Picking a crystal by density among crystals of space group C2/m that contain fluorine

The question is which of 9 crystals of space group C2/m that contain fluorine has a density of 5.822 g/cm³, within 0.100 g/cm³. I calculated the density with r2SCAN in the unnamed plane-wave code, one candidate at a time. The mean atomic mass is already known for every candidate:

```
candidate,mean atomic mass (u)
Na4AlGaNi2F14,26
Cs2LiGaH4F2,38
Li2VO2F,19
Na3ClF2,24
RbK5F6,33
La2SeNF,78
ZrIn2F6,48
Ba6NO3F2,77
Rb5KF6,48
```

What helps here is that, in earlier results for crystals of space group C2/m that contain fluorine, a higher mean atomic mass has mostly come with a higher density. So the mean atomic mass can guide which one to check.

The first candidate is Na3ClF2, and its density comes out at 2.549 g/cm³. Since the result is below the target, I picked a crystal with a higher mean atomic mass, La2SeNF with 78 u, and got 5.852 g/cm³. This crystal fits 5.822 g/cm³, which means the search is over after two runs.